Search among crystals of space group R3m for a target Debye temperature

Among 14 crystals of space group R3m, one with a Debye temperature of 429 K is sought. The tolerance is 20 K. Candidates are calculated one after another with PET-OMAD-S in UPET.

The mean nearest-neighbour distance of each candidate is known from earlier calculations. The table lists these values.

| candidate | mean nearest-neighbour distance (Å) |
|---|---|
| AlGa3P3N | 2.132 |
| Al5SbAs4 | 2.475 |
| AlBAsN | 1.789 |
| Mg4SiSn3N8 | 1.940 |
| AlIn4P5 | 2.487 |
| CdHgTeS | 2.608 |
| AlBAs2 | 2.179 |
| Ga5SbAs2P2 | 2.412 |
| Al2Ga5Bi3As4 | 2.528 |
| AgSbSeS | 2.735 |
| Si3Ge7 | 2.407 |
| MgCdTe2 | 2.797 |
| AlGa3InN5 | 1.945 |
| Al5As2PN2 | 2.127 |

Among crystals of space group R3m, a larger mean nearest-neighbour distance mostly goes with a lower Debye temperature. The search uses this to pick candidates.

The search starts with Al5SbAs4. The result is 337 K.

The target is higher than this. A smaller mean nearest-neighbour distance is needed. AlBAs2, with 2.179 Å, yields 427 K.

The result for AlBAs2 is 427 K. This meets the target.